# Identifying, among crystals that contain germanium, a crystal with the required density

Among 13 crystals that contain germanium, we seek one whose density is 8.7 g/cm³ within 0.2 g/cm³, calculating candidates one by one with PBEsol in CP2K 2026.2.

Each candidate's mean atomic mass is known from the outset and appears in the table that follows.

| candidate | structure | mean atomic mass (u) |
|---|---|---|
| NiPtGe2 | Pmc2_1 | 99.76 |
| PtGeO2 | R-3m | 74.93 |
| HfNiGe2 | Pmn2_1 | 95.61 |
| SnGeSiC | P3m1 | 57.86 |
| GeSnO4 | I-4m2 | 42.56 |
| LaNbSiGeO8 | I-4m2 | 38.38 |
| TiNi2Ge | Pmmn | 59.47 |
| LiCd2Ge | F-43m | 76.10 |
| GeTe | R3m | 100.11 |
| GeSnS2 | P4/mmm | 63.86 |
| SiGeSn2O8 | Immm | 38.84 |
| Si3Ge | P-4m2 | 39.22 |
| GePb3C2 | Cmc2_1 | 119.71 |

The choice is guided by earlier results for crystals that contain germanium, in which the density is mostly higher where the mean atomic mass is higher.

For TiNi2Ge, the first crystal calculated, the density is 8.0 g/cm³.

To raise the result, a candidate with a higher mean atomic mass is needed, and GeSnS2 (63.86 u) is calculated next, giving 4.8 g/cm³.

That GeSnS2 moves the result away from the target indicates that the mean atomic mass is only a partial guide. The search is continued. Being too low, the result points towards a higher mean atomic mass. The choice falls on GeTe (100.11 u), which gives 6.1 g/cm³.

The next candidate, GePb3C2, has a higher mean atomic mass, namely 119.71 u, since the last result was too low. Its value is 8.6 g/cm³.

As the value lies within the tolerance of the target, this crystal is the one sought, found after four runs.